For ZnO (zinc blende), I searched for the share of O replaced by S that gives a volume per atom of 16.77 Å³ within 0.40 Å³, using calculations with PBEsol+D3 in SIESTA. Only 0, 25, 75 and 100 % could be used as settings in my runs.

For a starting point I chose 25 %. This gave 13.26 Å³. The first result was too low. To see which direction would bring it up, I also calculated at 75 % and got 17.02 Å³. Because this result is within the tolerance of the target, I did not need any further runs. Between the runs, the value should pass exactly 16.77 Å³ at about 71.7 %, according to an interpolation.